We seek the pressure at which Ta3VO10 (Pm) has a lattice parameter c of 7.487 Å, to within 0.008 Å, and we use PET-OMAD-S in UPET to find it. The calculations cover only the settings 0, 3, 6 and 9 GPa.

The search opens with a run at 0 GPa. It yields 7.620 Å. So far the value is too high. Given that pressure usually shortens the lattice parameters, the search turns to 3 GPa, where the calculation yields 7.569 Å. A straight line through the two latest runs meets the target near 7.8 GPa. The closest setting on offer is 9 GPa. It returns 7.473 Å. The results at 3 GPa and 9 GPa bracket the target. We therefore calculate at 6 GPa, between them, and find 7.512 Å. Both 6 GPa and 9 GPa, two adjacent settings, miss the tolerance, although their results enclose the target 7.487 Å. The best available choice is 9 GPa, with 7.473 Å. Linear interpolation between the two results gives about 7.9 GPa as the point where the target lies.